The pressure at which the change in volume per atom of Ta2O5 (Cmmm) reaches -0.700 %, within 0.090 %, is sought by calculations with PBEsol in VASP. Runs are possible only at the following settings: 1.5, 3, 4.5 and 6 GPa.

The initial calculation is performed at 6 GPa and yields -2.453 %. 3 GPa was chosen next and gave -1.264 %. It was selected because the first run, made at an extreme setting, gave a value that was too low, which leaves only the settings on one side.

A linear estimate from the last two runs places the target at about 1.6 GPa. The run is made at 1.5 GPa, the nearest available setting, and gives -0.641 %. This is within the tolerance, and the search ends after three runs.

The runs described above are collected in the following table in chronological order.

| pressure (GPa) | change in volume (%) |
|---|---|
| 6 | -2.453 |
| 3 | -1.264 |
| 1.5 | -0.641 |